This section looks for one among 12 crystals of 5 elements with an effective electron mass of 0.40 mₑ, within 0.04 mₑ. Candidates are calculated one at a time with PBE in GPAW. The table below lists the band gap of each candidate. These values come from earlier calculations.

| candidate | band gap (eV) |
|---|---|
| RbLaMgMoO6 (F-43m) | 2.0 |
| BaTeCNCl (P2_1/m) | 2.7 |
| Ba2SrZrTi2O9 (Cmmm) | 2.1 |
| CaNbCrPbO6 (F-43m) | 0.7 |
| Ba4Zr2Hf2S11O (I4/mmm) | 0.6 |
| NaLi2Ga3Se3S3 (P31m) | 0.9 |
| Cs2SnPbI3Cl3 (Pmmm) | 1.0 |
| SrNbCrGeO6 (F-43m) | 0.4 |
| AlGaIn4As2P4 (C222) | 0.5 |
| GePb3Te2SeS (Pmm2) | 0.6 |
| Mg3Zn2CdSe3S3 (Cm) | 1.7 |
| MgZnH4Se2O10 (P-1) | 3.1 |

Earlier work on crystals of 5 elements gives a rule. A larger band gap mostly means a larger effective electron mass. The search follows this rule.

The search starts with RbLaMgMoO6. It gives 1.06 mₑ. The value is too high. So the search moves to a smaller band gap. The next candidate is CaNbCrPbO6 (0.7 eV), which gives 0.60 mₑ. Since this is too high, SrNbCrGeO6 is chosen next. Its band gap, 0.4 eV, is smaller. It gives 0.40 mₑ. This crystal fits. Three runs were made in all.